The task is to find, among 12 crystals that contain cobalt, a crystal whose density is 7.1 g/cm³ to within 0.1 g/cm³. Candidates are computed one by one with PBE in CP2K.

The candidates and their known mean atomic masses are as follows.

| candidate | mean atomic mass (u) |
|---|---|
| ZrCo6SiGe5 (P-6m2) | 64.31 |
| NaCoO2 (P6_3/mmc) | 28.48 |
| TiCoNiSi2 (I-4m2) | 44.33 |
| CoMoSi4 (R-3m) | 44.54 |
| MnAlCoSi (F-43m) | 42.23 |
| HfCoIr2Si4 (Pm) | 91.78 |
| MgCo2O4 (spinel) | 29.45 |
| CoSi (P2_13) | 43.51 |
| ZrCoP2 (P4/nmm) | 53.03 |
| CoPdIr2Si8 (R-3m) | 64.54 |
| FeCoSi4 (R-3m) | 37.85 |
| Co2Pd2Si3Ge (Pm) | 60.95 |

The choice is guided by what earlier results show for crystals that contain cobalt, namely that a higher mean atomic mass mostly comes with a higher density.

For the first candidate, NaCoO2, the calculation gives 4.8 g/cm³.

To bring the value up, we pick ZrCoP2, whose mean atomic mass of 53.03 u is higher. This yields 6.1 g/cm³.

Fitting a straight line to the last two results gives a mean atomic mass of about 71.91 u for the target. The best match left is CoPdIr2Si8, with 64.54 u, and it gives 7.1 g/cm³.

Since the result lies within the tolerance, this is the crystal sought and no further candidates need checking.